The question is which of 10 crystals that contain nitrogen has a band gap of 1.77 eV, within 0.08 eV. I calculated candidates one at a time using LDA in Quantum ESPRESSO 7.5. Before these calculations, the structures had been relaxed with rev-vdW-DF2. The candidates, with their known mean atomic mass:

| candidate | mean atomic mass (u) |
|---|---|
| AlN (P6_3/mmc) | 20.49 |
| AlIn2B3N6 (P-6) | 31.09 |
| Al3B3SbN5 (Amm2) | 25.43 |
| VMnBr2N2 (P-6m2) | 48.95 |
| B6SbN5 (R32) | 21.39 |
| Sr2N (R-3m) | 63.08 |
| GaN (P6_3/mmc) | 41.87 |
| YGa2BN4 (P3m1) | 36.90 |
| BN (P6_3/mmc) | 12.41 |
| GaBPN (P-6m2) | 31.38 |

For crystals that contain nitrogen, earlier results point to a pattern: a higher mean atomic mass usually comes with a smaller band gap. That is what I went by here.

For Al3B3SbN5, the first one I calculated, the band gap is 0.00 eV. To bring the value up I chose AlN, with a lower mean atomic mass (20.49 u). It gives 1.82 eV. This is the crystal I was looking for, so the search ends here.